**Picking a crystal from crystals that contain palladium by its degree of spin polarisation near the Fermi level**

Which of 12 crystals that contain palladium had a degree of spin polarisation near the Fermi level of 58.28 %, within 2.00 %? To find out, we calculated the degree of spin polarisation near the Fermi level of one candidate at a time, using r2SCAN in GPAW. For every candidate, the mean atomic mass was known in advance. It is given in the table below.

| candidate | mean atomic mass (u) |
|---|---|
| NiPd3 (C2/c) | 94.5 |
| FeCo2Pd (I4/mmm) | 70.0 |
| FePdTe2 (P-3m1) | 104.4 |
| FeCoPdPt (Pmmm) | 104.1 |
| Fe5Ni2Pd2Pt (P4mm) | 80.5 |
| Co5Pd (P-3m1) | 66.8 |
| CeGa2Pd2 (P4/nmm) | 98.5 |
| CoPdPtW (Pmmm) | 136.1 |
| CoPd (CsCl type) | 82.7 |
| MnGaPd2 (Heusler) | 84.4 |
| MnPd2Sb (Heusler) | 97.4 |
| MnFe2PdPt2 (P4/mmm) | 110.5 |

Our choice was guided by earlier results for crystals that contain palladium. In those, a higher mean atomic mass had mostly come with a lower degree of spin polarisation near the Fermi level. The first candidate was MnGaPd2, and its degree of spin polarisation near the Fermi level came out as 17.50 %. The last value was too low, so we looked for a lower mean atomic mass. With 70.0 u, FeCo2Pd fit, and it gave 64.19 %. The result was above the target. We therefore picked Fe5Ni2Pd2Pt, with a higher mean atomic mass of 80.5 u, and got 59.09 %. Since this matched the target of 58.28 % closely enough, we had found the crystal we wanted.